**Locating the pressure at which HgSe (zinc blende) reaches a target maximum zone-centre phonon frequency without LO shift**

Using VASP with PBEsol, we locate the pressure at which HgSe (zinc blende) reaches a maximum zone-centre phonon frequency without LO shift of 136.1 cm⁻¹ to within 0.5 cm⁻¹. The available settings are limited to 0, 0.5, 1 and 2 GPa.

A first run at 1 GPa gives a value of 131.0 cm⁻¹. The result lies below the target, so we probe 2 GPa to see which way the value moves. This run gives 136.3 cm⁻¹. The search therefore ends after two runs, since the result falls within the tolerance. Interpolation between the runs gives about 1.962 GPa as the setting for exactly 136.1 cm⁻¹.